The target is a volume per atom of 13.20 Å³ for Zn3Ni3AuPt (P-4m2), with a tolerance of 0.01 Å³. The setting varied is the biaxial strain in the (100) plane. Each run uses PET-OMat-S in UPET. Calculations are available only at -1.6, -0.8, 0, +0.8 and +1.6 %.

The first run is at 0 %. It gives 13.35 Å³. A result that is too high calls for a change of setting. The change is chosen because stretching a crystal usually gives it more volume. -1.6 % is taken next. It yields 13.20 Å³. The target of 13.20 Å³ is reached within the tolerance. The search ends after two runs.